For ZrHf (WC type), the aim was to find the biaxial strain in the (0001) plane at which the volume per atom came to 22.821 Å³, to within 0.080 Å³. This was done by calculations with PBEsol, using the unnamed code. No settings other than -3, -1.5, 0, +1.5 and +3 % could be used for the runs.

The first run, at 0 %, gave 22.045 Å³. So far the result had been too low. It is known that stretching a crystal usually gives it more volume. The search therefore moved to +1.5 %, and this gave 22.450 Å³. A straight line through the last two runs reached the target at about +2.9 %. The nearest available setting was +3 %, which gave 22.856 Å³. With this value inside the tolerance, the search was complete after three runs.